Among 10 crystals of four elements, we seek one with a maximum zone-centre phonon frequency without LO shift of 591.8 cm⁻¹, allowing a deviation of 10.0 cm⁻¹. Each candidate is calculated separately with PBEsol, using the unnamed code. Earlier calculations supply the bulk modulus of the candidates, and the table below gathers these values.

```
candidate   structure  bulk modulus (GPa)
ScZnAsSe          R3m                57.0
YScCO          P6_3mc               142.3
WMoGeC           P3m1               274.9
In4GeSb2Se      I-42m                44.0
Cd3Hg2SeS4      I-4m2                59.0
TaWMo2P4         Pmm2               235.8
ZnGaAgSe3          Cm                61.3
AlGa2Sb2As       Imm2                57.8
AlB4As2P3         R3m               127.7
ZrTaCo4Si4       Cmmm               216.3
```

Among crystals of four elements, earlier results indicate that a higher bulk modulus mostly goes with a higher maximum zone-centre phonon frequency without LO shift, so the search was steered by the bulk modulus of each candidate.

The first candidate is In4GeSb2Se, which gives 216.5 cm⁻¹. The result is too low. A crystal with a higher bulk modulus is chosen next, namely TaWMo2P4, with 235.8 GPa, and the calculation gives 454.1 cm⁻¹. Since the value lies below the target, the search moves to a higher bulk modulus and takes WMoGeC (274.9 GPa), which yields 595.6 cm⁻¹. That result matches the target of 591.8 cm⁻¹, so this crystal is the one that was sought.